For Mg2ZnO3 (P-3m1), the strain along [0001] under uniaxial stress is sought at which the band gap equals 3.261 eV, with a tolerance of 0.010 eV. The values are obtained from calculations with revPBE+D3(BJ) in SIESTA 5.4.2. Only the settings 0, +1, +2 and +3 % are accessible to calculation.

A first calculation is carried out at +3 % and returns 3.037 eV. The search began at the edge of the range of settings, where the computed value proved too low. All remaining candidates lie on a single side, and among them +1 % is examined next, with a result of 3.197 eV. Drawing a straight line through the two most recent runs gives an estimate of about +0.2 %. Of the available settings, 0 % lies nearest, and the run there gives 3.268 eV. The target is thereby reached within the tolerance, and the search closes after three runs.